**Finding the biaxial strain in the (0001) plane that gives FeNiPt (P3m1) a target maximum atomic spin moment**

The question is which biaxial strain in the (0001) plane brings the maximum atomic spin moment of FeNiPt (P3m1) to 2.786 μB within 0.004 μB. I calculate this with PBEsol in Quantum ESPRESSO 7.5. Only the settings -2, -1, 0, +1 and +2 % can be calculated here.

Starting at 0 %, I get 2.806 μB.
This is above the target, and one run does not show which way to move. A second run at −1 % gives 2.784 μB.
That is close enough to the target of 2.786 μB, and the search ends here.
Interpolating between the runs, I estimate that exactly 2.786 μB lies at about −0.91 %.